### The biaxial strain in the plane normal to [001] that gives CdSe (wurtzite) a chosen band gap

Runs with LDA in the unnamed code determine the biaxial strain in the plane normal to [001] at which CdSe (wurtzite) has a band gap of 0.44 eV, within 0.01 eV. Only the settings -3, -2.4, -1.8, -1.2 and 0 % are available for this search.

The search begins at 0 %, which yields 0.46 eV. The first result, from a setting at the end of the range, lies above the target. The remaining settings all lie on one side, and the search picks -1.8 % from them. This run returns 0.42 eV. By a linear estimate from the last two runs, the target lies at about -0.90 %. At the nearest setting, -1.2 %, the result is 0.44 eV. The value falls within the tolerance of the target, which ends the search.

All runs appear below in the sequence in which they were carried out.

```
strain (%)  band gap (eV)
0                    0.46
-1.8                 0.42
-1.2                 0.44
```